This section searches 10 crystals that contain boron for one with a minimum direct gap of 6.607 eV, to within 0.200 eV. Candidates are calculated one at a time with LDA in CP2K 2026.2. For each candidate, the formation energy is already known from earlier calculations. These values are listed below.

| candidate | structure | formation energy (eV/atom) |
|---|---|---|
| Al2GaB3P6 | P3m1 | -0.230 |
| Al5BP6 | Cm | -0.519 |
| BSbO4 | I-4 | -1.716 |
| Al3In2BN6 | Cm | -0.997 |
| AlGaB2N4 | P3m1 | -1.068 |
| Al2B3PN4 | Cm | -0.938 |
| B2O3 | P3_121 | -2.623 |
| AlBN2 | P-4m2 | -1.377 |
| B3AsO6 | C2 | -2.306 |
| B3SbAsP | P3m1 | 0.065 |

The choice was guided by a trend seen in earlier results for crystals that contain boron, namely that a higher formation energy mostly comes with a smaller minimum direct gap.

The first calculation is made for Al3In2BN6 and gives 1.831 eV. The value falls short of the target, and the search therefore moves to a lower formation energy. For B2O3, with a formation energy of -2.623 eV/atom, the result is 6.622 eV. With 6.622 eV, B2O3 meets the target of 6.607 eV, and the search ends after two runs.